Crystals of space group P-4m2 that contain carbon screened by Young's modulus

The task is to find, among 9 crystals of space group P-4m2 that contain carbon, one with a Young's modulus of 292 GPa, within 10 GPa. Candidates are calculated one after another with PBEsol in VASP 6.6.1.

For each candidate, the mean nearest-neighbour distance is available from earlier calculations:

| candidate | mean nearest-neighbour distance (Å) |
|---|---|
| WSiC2 | 1.9400 |
| TiVC2 | 1.9560 |
| NbSi3C4 | 1.9199 |
| GeSiC2 | 1.9148 |
| SiC3 | 1.6860 |
| Al2TeC | 2.1796 |
| MgScInC2 | 2.2842 |
| Al2CO | 1.9300 |
| TiSi3C4 | 1.9068 |

The choice is guided by earlier results for crystals of space group P-4m2 that contain carbon, in which a larger mean nearest-neighbour distance mostly goes with a lower Young's modulus.

1. First, NbSi3C4 is calculated, with a result of 245 GPa.
2. The result lies below the target, so we pick TiSi3C4, whose mean nearest-neighbour distance of 1.9068 Å is smaller. Its result is 246 GPa.
3. This is too low, so we move to a crystal with a smaller mean nearest-neighbour distance: SiC3, with 1.6860 Å. It gives 607 GPa.

After three runs, we stop the search without having found the crystal we were looking for. The rule we followed, together with the values obtained so far, places the wanted mean nearest-neighbour distance between 1.6860 Å and 1.9068 Å. No candidate left on the list lies in that interval. The nearest value we obtained was 246 GPa, for TiSi3C4.